## Search for a target effective electron mass among crystals that contain magnesium

The target was an effective electron mass of 0.307 mₑ, within 0.010 mₑ, and the candidates were 10 crystals that contain magnesium. I calculated them one at a time with PBEsol in ABINIT. The table below lists the band gap of each candidate, taken from earlier calculations.

```
candidate   structure  band gap (eV)
Mg2ZnCdTe4       P3m1          1.116
MgSc4CdO8       F-43m          3.609
MgCdSe2          P3m1          1.297
Li2MgTa2O7     I4/mmm          2.211
MgZn2S3          P3m1          2.259
Mg2Ga3InO8       R-3m          2.679
MgZnGaCuS4        I-4          1.458
MgZrAl2O6      P4/mmm          1.965
Mg4TeSe3        P-43m          2.010
MgGeO3            R32          3.004
```

For crystals that contain magnesium, a larger band gap had mostly gone with a larger effective electron mass in earlier results. I chose candidates with that in mind.

The search began with Mg2Ga3InO8, for which I got 0.274 mₑ. Too low, so I moved to a larger band gap and tried MgGeO3, whose band gap is 3.004 eV. The result was 0.308 mₑ. Since that was close enough to 0.307 mₑ, this crystal was the one sought.